## The effective electron mass of crystals that contain lead: a targeted search

The target is an effective electron mass of 0.56 mₑ, within 0.03 mₑ, among 15 crystals that contain lead. The effective electron mass is obtained for one candidate at a time from rev-vdW-DF2 calculations in Quantum ESPRESSO. Earlier calculations provide the band gap for each candidate, as given in the following table.

| candidate | structure | band gap (eV) |
|---|---|---|
| CdPb2Br6 | P3m1 | 2.202 |
| SnPbO3 | P4mm | 1.036 |
| SnPb3Br8 | P-6m2 | 2.316 |
| SnPbI4 | P2/m | 1.891 |
| Sn5PbO6 | P4mm | 0.338 |
| MgPbS2 | P3m1 | 1.103 |
| PbBr2 | R-3m | 2.455 |
| SnPbI2Br2 | Pm | 1.695 |
| GePbS2 | Pmc2_1 | 1.081 |
| SnPbCl2O2 | Pc | 2.251 |
| Pb3P2O8 | R-3m | 3.291 |
| SnPbCl4 | C2/m | 2.434 |
| SnPb5O8 | P-1 | 2.340 |
| Pb2OF2 | C2/m | 2.846 |
| SrPbPI | R3m | 1.553 |

Within crystals that contain lead, earlier results show a larger effective electron mass mostly accompanying a larger band gap, which guides the selection.

1. The first candidate is MgPbS2, whose effective electron mass comes out as 0.49 mₑ.
2. This is too low, so a crystal with a larger band gap is taken next: SrPbPI, whose band gap is 1.553 eV. It gives 0.35 mₑ.
3. The result for SrPbPI moved away from the target, contrary to the rule of thumb, so the band gap is evidently not the only factor. The search continues. Since the value is too low, a candidate with a larger band gap follows, namely CdPb2Br6 with 2.202 eV. The calculation gives 0.42 mₑ.
4. The result lies below the target. Moving to a larger band gap, the next candidate is PbBr2, at 2.455 eV, and it gives 0.44 mₑ.
5. As the value falls short of the target, the next candidate is chosen with a larger band gap. This is Pb2OF2 (2.846 eV), which yields 0.50 mₑ.
6. A straight line through the last two results puts the target at a band gap of about 3.237 eV. Pb3P2O8 comes nearest among those left, at 3.291 eV. It gives 0.56 mₑ.

Pb3P2O8 meets the target with 0.56 mₑ, after six runs.